**Searching over the biaxial strain in the (001) plane to reach a target density for ZrHf3N4 (Cmmm)**

For ZrHf3N4 (Cmmm), we looked for the biaxial strain in the (001) plane at which the density was 11.867 g/cm³, give or take 0.020 g/cm³. We ran PBE in VASP 6.6.1 at one setting after another. We restricted ourselves to -1, 0, +1 and +2 %, because no calculations could be carried out at any other setting.

We started at 0 % and got 12.028 g/cm³. We were too high at this stage. Since stretching a crystal usually lowers its density, we moved to +1 %, on the side that should correct this. That run gave 11.872 g/cm³. This met the target of 11.867 g/cm³ within the tolerance, so we stopped.